At which biaxial strain in the (001) plane does the in-plane stress of Li6HS2I (C2) reach 0.673 GPa, to within 0.200 GPa? Calculations with PBEsol+D3 in SIESTA are used to find out. Only the settings -3, -1.5, +1.5 and +3 % are available for calculation.

A first calculation at -3 % yields -1.659 GPa. The value so far is too low. Since more stretching needs more tensile stress, the next setting to try is -1.5 %, which gives -0.829 GPa.

From the last two runs, a linear estimate places the target near +1.2 %. The run at +1.5 %, the nearest available, yields 0.806 GPa. That is close enough to the target to count, and the search ends here.

Below, the runs just described are listed in the order in which they took place.

```
strain (%)	in-plane stress (GPa)
-3	-1.659
-1.5	-0.829
1.5	0.806
```